## Search over share of Ta replaced by Hf for the lattice parameter a of TaSi3C4 (P3m1)

Target: a lattice parameter a of 3.143 Å for TaSi3C4 (P3m1), within 0.003 Å. Setting varied: share of Ta replaced by Hf. Method: PET-OMat-S in UPET 0.3.1. Values are available at 0, 33.3, 66.7 and 100 %. Other settings have no entries.

At 66.7 %, the first run gives 3.188 Å. This is too high. One run does not show which way to go, so a second run is made at 0 %. It gives 3.143 Å. The target is met within the tolerance. The search ends after two runs.